**The pressure at which HfTi2Pb3O9 (Cmmm) reaches the mean nearest-neighbour distance I was after**

My question here is simple: what pressure brings the mean nearest-neighbour distance of HfTi2Pb3O9 (Cmmm) to 2.097 Å, give or take 0.002 Å? To find out, I ran SevenNet-l3i5 calculations in SevenNet. I could only run the calculations at 0, 2, 4 and 8 GPa, so the answer has to come from those settings.

At 0 GPa, the result is 2.112 Å.
So far the value was too high. It is well established that pressure usually brings the atoms closer together, so the next setting to try was 2 GPa, and it gave 2.107 Å.
Right direction, not far enough. The next run, at 4 GPa, gives 2.103 Å.
A straight line through the last two runs reaches the target at about 7.0 GPa. The nearest setting available is 8 GPa, and it gives 2.093 Å.
The search finishes without a match. The target of 2.097 Å falls between the results for the neighbouring settings 4 GPa and 8 GPa, yet both miss it by more than the tolerance. I would pick 8 GPa, at 2.093 Å, as the closest, and a straight line between the two results crosses the target at roughly 6.4 GPa.